Among 11 sheets that contain chlorine, we look for one with a band gap of 1.02 eV within 0.20 eV. The band gap is calculated for one candidate at a time with PBE in the unnamed code.

For each candidate, the mean nearest-neighbour distance has been calculated before. These values are summarised in the table that follows.

| candidate | mean nearest-neighbour distance (Å) |
|---|---|
| InFe3Cl4O4 | 2.13 |
| VClO | 2.09 |
| MgMnZn2Cl8 | 2.50 |
| MnZnCl4 | 2.50 |
| AlCl3 | 2.35 |
| Al2Cl5F | 2.16 |
| InCl3 | 2.56 |
| ZnCl2 | 2.49 |
| V3CrCl4O4 | 2.10 |
| GaCl3 | 2.40 |
| Cr3InCl4O4 | 2.14 |

The choice of candidates is guided by earlier results for sheets that contain chlorine. In these, the band gap is mostly larger when the mean nearest-neighbour distance is larger.

Candidate 1 is MnZnCl4. Its band gap is 1.89 eV.

Since the value is too high, GaCl3 is taken next for its smaller mean nearest-neighbour distance of 2.40 Å. The result is 3.88 eV.

The result for GaCl3 moved away from the target, against the rule of thumb. The mean nearest-neighbour distance is therefore not all that counts. Since the value is too high, Cr3InCl4O4 is taken next for its smaller mean nearest-neighbour distance of 2.14 Å. The result is 0.88 eV.

This crystal is the one that was sought. Its value matches the target of 1.02 eV within the tolerance.